One at a time, candidates from 14 films that contain gallium are calculated with PBE in Quantum ESPRESSO 7.5, until one shows an electron affinity of 4.25 eV within 0.04 eV. Earlier calculations provide the band gap for all candidates, shown in the table.

```
candidate          crystal structure                     film  band gap (eV)
Ga3AlN4(10-10)                     –  11 Å, Al at the surface          1.621
ScAlGaN3(001)                      –  13 Å, Ga at the surface          0.426
AlGa5P6(010)                      Cm                   17.5 Å          1.141
AlGaO3(100)                     C2/m                   17.9 Å          3.108
AlGa2SbP2(11-20)                P3m1                    8.1 Å          0.991
AlGa2P3(11-20)                  P3m1                    5.8 Å          0.541
AlGa2InO6(100)                     –  12 Å, In at the surface          2.325
Ga4InAs5(11-20)                  R3m                    6.2 Å          0.412
YAlGaN3(100)                    P2_1                   15.3 Å          1.970
Ga3InO6(0001)                      –   9 Å, In at the surface          1.750
Ga5InAs6(010)                     Cm                    6.2 Å          0.374
Ga2In2AsP3(11-20)                R3m                    4.1 Å          1.850
Al3GaSb2P2(11-20)                R3m                    4.2 Å          1.724
GaInAs2(11-20)                   R3m                    8.4 Å          0.923
```

Earlier results for films that contain gallium show that those with a larger band gap mostly have a smaller electron affinity. This guides the choice of the next candidate.

The search starts with Ga2In2AsP3(11-20), whose electron affinity comes out as 3.61 eV.

That is too low, so a crystal with a smaller band gap comes next: AlGa5P6(010), whose band gap is 1.141 eV. It gives 4.25 eV.

That matches the target of 4.25 eV, and the search stops with this crystal.